### Strain along [0001] under uniaxial stress required for a target minimum direct gap of Ti2Si3C5 (P3m1)

The strain along [0001] under uniaxial stress is sought at which Ti2Si3C5 (P3m1) has a minimum direct gap of 2.05 eV within 0.01 eV. Each run is an HSE06 calculation in VASP. The structures used here are those relaxed with PBEsol. The choice of setting is restricted to -1, -0.5, 0, +0.5 and +1 %.

A first run at -1 % yields 2.15 eV. Since the first run, at an extreme setting, came out too high, only the settings on one side remain. Setting 0 % follows and gives 2.10 eV. A linear estimate from the last two runs puts the target near +1.00 %. The closest setting available is +1 %, which gives 2.05 eV. The result is within the tolerance, so the search stops here, after three runs.

The runs are given below in the sequence in which they were performed.

| strain (%) | minimum direct gap (eV) |
|---|---|
| -1 | 2.15 |
| 0 | 2.10 |
| 1 | 2.05 |